Setting the lattice parameter c of H2C6S2I2O (P-1) by adjusting the pressure

Problem: find the pressure for which the lattice parameter c of H2C6S2I2O (P-1) is 9.466 Å, within 0.020 Å. Method: calculations with HSE06+D3(BJ), carried out in the unnamed plane-wave code. We are restricted to runs at 0, 1.5, 3 and 4.5 GPa.

The search begins with a run at 0 GPa, which gives 9.650 Å.
It is known that pressure usually shortens the lattice parameters. Since the value so far is too high, this points the search toward 1.5 GPa, and that setting gives 9.458 Å.
Since this value lies within the tolerance, no further run is needed.